The volume per atom of KCl (CsCl type) was to be brought to 26.24 Å³, within 0.02 Å³, by choice of the strain along [111] under uniaxial stress. The runs used PBEsol in VASP. No runs were possible between or beyond the listed settings, which were -2, -1, 0, +1 and +2 %.

A first run at 0 % gave 26.15 Å³. Because stretching a crystal usually gives it more volume and the value so far was too low, the setting +2 % was tried next. It gave 26.31 Å³. From the last two runs, a linear estimate pointed to about +1.1 %. At +1 %, the nearest setting available, the result was 26.23 Å³. This met the target of 26.24 Å³: at +1 %, the value was 26.23 Å³, after three runs.